## Finding the strain along [0001] under uniaxial stress that gives Li4TaCo3O8 (R-3m) a chosen volume per atom

For Li4TaCo3O8 (R-3m), the volume per atom depends on the strain along [0001] under uniaxial stress. The search seeks a volume per atom of 8.89 Å³, within 0.01 Å³. The calculations use the chgnet package with CHGNet 0.3.0+D3(BJ). Runs can be made at -4.5, -3, -1.5 and 0 % only.

The search starts at 0 %. This gives 9.10 Å³.

The result so far was too high. Since stretching a crystal usually gives it more volume, the next run used -1.5 %. It gave 9.02 Å³.

By a linear estimate, the target lies at about -3.9 %. The run is made at -4.5 %, the nearest possible setting. It yields 8.89 Å³.

The value is within the tolerance of the target, so the search stopped.